## Band gap across crystals that contain silicon: finding a crystal with a set value

Suppose a band gap of 0.63 eV is required, within 0.06 eV. Which of 11 crystals that contain silicon provides it? We calculate candidates one at a time, using VASP with rSCAN.

Earlier calculations give the following values of formation energy for the candidates.

```
candidate	structure	formation energy (eV/atom)
Si2Ge	I4_1/amd	0.0203
SiGe5Sn2	P3m1	0.0820
Si5Ge3SnC3	P3m1	0.2848
Ru4Si3Ge	R3	-0.5358
TiSiO4	I-4	-3.1247
Si3Ge5Sn2	I-4m2	0.0777
SiGe	wurtzite	0.0392
TiSiC2	R3m	-0.2210
Si4Ge7Sn5	P3m1	0.1276
VIrSi	half-Heusler	-0.7319
Si3GeSn4	Pmm2	0.1410
```

Here we rely on earlier results for crystals that contain silicon, in which a higher formation energy mostly goes together with a smaller band gap.

The first candidate is Si5Ge3SnC3, whose band gap comes out as 0.00 eV. As the value falls short of the target, the next candidate should have a lower formation energy. This is TiSiC2, at −0.2210 eV/atom, which gives 1.53 eV. By a straight line through the two latest results, the target lies near a formation energy of 0.0765 eV/atom. Trying Si3Ge5Sn2 (0.0777 eV/atom) gives 0.32 eV. From a linear estimate, the target corresponds to a formation energy near 0.0012 eV/atom. The closest remaining crystal is Si2Ge, at 0.0203 eV/atom, and its result is 0.64 eV. That result matches the target of 0.63 eV, and the search stops after four runs.